Which of these 14 crystals of two elements has an effective hole mass of 2.0 mₑ? We accept anything within 0.1 mₑ and check candidates one by one with rSCAN calculations in GPAW 26.7.0. Earlier calculations give us the band gap of every candidate, as listed here:

\begin{tabular}{lr}
\hline
candidate & band gap (eV) \\
\hline
ScN (P6\_3/mmc) & 0.806 \\
Li3As (Fm-3m) & 1.566 \\
CsH (rock salt) & 2.598 \\
ZnS (zinc blende) & 2.720 \\
CsF (rock salt) & 6.086 \\
NaCl (rock salt) & 5.934 \\
GeTe (R3m) & 0.602 \\
KH (rock salt) & 3.820 \\
MgSe2 (Pa-3) & 2.056 \\
InP (wurtzite) & 1.079 \\
BN (wurtzite) & 5.745 \\
Li3P (Fm-3m) & 1.886 \\
Mg3As2 (Pn-3m) & 1.180 \\
RbH (rock salt) & 3.245 \\
\hline
\end{tabular}

Among crystals of two elements, earlier results show that a larger band gap mostly comes with a larger effective hole mass. This guides which candidate we try next.

We begin with CsH. The calculation gives 0.7 mₑ. With the value below the target, CsF is tried next for its larger band gap of 6.086 eV. The result is 2.0 mₑ. This result is close enough to 2.0 mₑ, which makes it the crystal we were after.